Here is our question. Which of 10 crystals of four elements has a volume per atom of 20.797 Å³, within 0.800 Å³? We calculate the volume per atom for one candidate at a time, using r2SCAN+D3(BJ) in VASP. We already know the mean atomic mass of each candidate. They are shown in the table below.

```
candidate    structure  mean atomic mass (u)
RbMg2AsSe        I-4m2                  57.6
Pt4Te3Se3S2       P3m1                 122.0
B4AsPN2             P1                  22.1
ZnCdSn2O4         Pmm2                  59.9
Sr2FeClO3       P4/nmm                  44.9
BiSbTe2Se          R3m                 133.0
TaGaSe2S2           Pm                  78.8
Nb2WMoS8          P3m1                  60.2
CsLaGe2O6       P4/mmm                  51.3
Al2CdSnO6        P-3m1                  38.1
```

Earlier work on crystals of four elements gives us a hint. If the mean atomic mass is higher, the volume per atom is mostly larger as well. We follow this hint when choosing.

Our first choice is RbMg2AsSe. For it we obtain 31.436 Å³.

This result is too high. So we pick a crystal with a lower mean atomic mass. We choose B4AsPN2, whose mean atomic mass is 22.1 u. It gives 10.095 Å³.

By a straight line through the last two points, the target lies near 39.9 u in mean atomic mass. Al2CdSnO6 (38.1 u) is nearest and gives 11.523 Å³.

The value lies below the target. The next candidate should have a higher mean atomic mass. CsLaGe2O6 has 51.3 u, and it gives 11.858 Å³.

This search ends without finding the wanted crystal. The results so far narrow the mean atomic mass down to a range. The search rule narrows it in the same way. That range runs from 51.3 u to 57.6 u. No untried candidate has a mean atomic mass inside it. The closest we came was CsLaGe2O6, at 11.858 Å³.